Worked exercise: from a list of 12 crystals of space group I-4 that contain phosphorus, identify one with a band gap of 0.313 eV, give or take 0.060 eV. The calculations use PBEsol in VASP and are done one by one.

From earlier calculations, the volume per atom of each candidate is already known, as listed below.

| candidate | volume per atom (Å³) |
|---|---|
| Be2SiSnP4 | 17.96 |
| InCuSn2P4 | 23.07 |
| YPS4 | 22.06 |
| ZnCdGe2P4 | 20.91 |
| Ga5SbP4 | 21.51 |
| In5AsP4 | 25.93 |
| MgCdSi2P4 | 20.83 |
| Al4GaAsP4 | 20.86 |
| TlCuSn2P4 | 23.45 |
| TlAgSn2P4 | 24.93 |
| Ga5Sb4P | 26.60 |
| Al4SbAs2P | 23.71 |

We are guided by earlier results for crystals of space group I-4 that contain phosphorus: within this group, a larger volume per atom mostly goes with a smaller band gap. For the first candidate, Al4SbAs2P, we obtain a band gap of 0.964 eV. Too high, so a larger volume per atom is wanted. We take Ga5Sb4P (26.60 Å³), which yields 0.295 eV. That matches the target of 0.313 eV, so this crystal is the one sought.